### Search over pressure for a target lattice parameter a in Ni5Ge3 (C2/c)

To find the pressure at which the lattice parameter a of Ni5Ge3 (C2/c) comes to 10.593 Å within 0.020 Å, we ran PBEsol calculations in VASP 6.6.1. Only the settings 0, 5, 10, 15 and 20 GPa were available for the runs.

At 0 GPa, the first calculation gave 10.693 Å.

Because pressure usually shortens the lattice parameters and the last result was too high, the next setting followed directly: 10 GPa. Its run gave 10.515 Å.

From a linear estimate through the last two runs, the target lay at about 5.6 GPa. We ran the nearest available setting, 5 GPa, and got 10.598 Å.

This was within the tolerance, so the search ended after three runs.